We are looking for an effective hole mass of 0.646 mₑ, within 0.020 mₑ, among 8 crystals that contain tin. The effective hole mass is calculated for one crystal at a time, with LDA in SIESTA 5.4.2. The atomic positions and cell shapes were taken from a relaxation with r2SCAN+D3(BJ). Here is the minimum direct gap of each candidate, taken from earlier calculations.

```
candidate,minimum direct gap (eV)
PtSn2S6 (C2/m),1.4
Zr2PtSnS8 (C2/m),0.8
MgSn5O6 (Cm),1.3
Pt2Sn3S10 (C2/m),1.4
ZnSn3O4 (I4mm),1.9
PtSn2Se2S4 (C2/m),1.1
HfSn4Se10 (P-3m1),0.9
SnSeS (Cm),0.7
```

This trend holds for crystals that contain tin in earlier results: a larger minimum direct gap mostly comes with a larger effective hole mass. It helps us decide which candidate to try.

1. We start with HfSn4Se10, which gives 0.735 mₑ.
2. Since the result exceeds the target, the next candidate has a smaller minimum direct gap. This is Zr2PtSnS8 (0.8 eV), which gives 0.635 mₑ.

This crystal meets the target, and we have found it after two runs.